A sequence of runs with LDA in Quantum ESPRESSO is carried out to identify the share of Ru replaced by Ni at which the lattice parameter a of AlRu (CsCl type) equals 2.9532 Å within 0.0060 Å. The settings considered here are restricted to 0, 33.3, 66.7 and 100 %.

The first run, at 33.3 %, yields 2.9135 Å.

As the value lies below the target and one run alone does not indicate the trend, 100 % is tried next, giving 2.8327 Å.

A linear estimate from the last two runs places the target near 1 %. The closest setting available is 0 %, and it yields 2.9544 Å.

This lies within the tolerance, and the search was concluded after three runs.

All runs described above are listed in the table below in the order in which they were performed.

```
share replaced (%),a (Å)
33.3,2.9135
100,2.8327
0,2.9544
```